Matching a target formation energy across crystals that contain tantalum

Among 13 crystals that contain tantalum, we look for one with a formation energy of -0.761 eV/atom within 0.050 eV/atom. PBE calculations in Quantum ESPRESSO handle one candidate after the other.

Earlier calculations supply these values of the mean nearest-neighbour distance for the candidates:

| candidate | structure | mean nearest-neighbour distance (Å) |
|---|---|---|
| TaNbP2 | C2 | 2.54 |
| TaNb | CsCl type | 2.87 |
| TaNb2Ru3 | P4/mmm | 2.72 |
| TaNbPtRu5 | Pmm2 | 2.74 |
| TaAl4Co | R-3m | 2.51 |
| HfTa2Nb4N7 | Cm | 2.18 |
| HfTaGaCo3 | P-6m2 | 2.53 |
| Ta5NbC6 | C2/m | 2.23 |
| TaPb2BiO6 | P4/mmm | 2.24 |
| TaAlRu2 | P4/mmm | 2.67 |
| Ta2CuAgS4 | P3m1 | 2.39 |
| Ta2Sb | P6_3/mmc | 2.81 |
| Ta3VMoC5 | R3m | 2.19 |

This trend holds for crystals that contain tantalum in earlier results: as the mean nearest-neighbour distance gets larger, the formation energy mostly gets higher. It guides which candidate comes next.

The search begins with TaNb, which gives 0.001 eV/atom. That is too high, so the next candidate has a smaller mean nearest-neighbour distance: TaAl4Co, at 2.51 Å. It gives 0.059 eV/atom. With TaAl4Co, the value moves away from the target, which shows that the mean nearest-neighbour distance is not the only factor at work. Since the value is too high, we move to a smaller mean nearest-neighbour distance and calculate HfTa2Nb4N7 (2.18 Å), which yields -1.098 eV/atom. A linear estimate from the last two results places the target near a mean nearest-neighbour distance of 2.28 Å. The closest remaining candidate is TaPb2BiO6, at 2.24 Å, which yields -1.485 eV/atom. The result for TaPb2BiO6 moves away from the target, against the rule of thumb, so the mean nearest-neighbour distance is not all that counts. To raise the value, the next candidate is Ta2CuAgS4, with a larger mean nearest-neighbour distance of 2.39 Å. It gives -0.751 eV/atom. That matches the target of -0.761 eV/atom within the tolerance, and the search ends after five runs.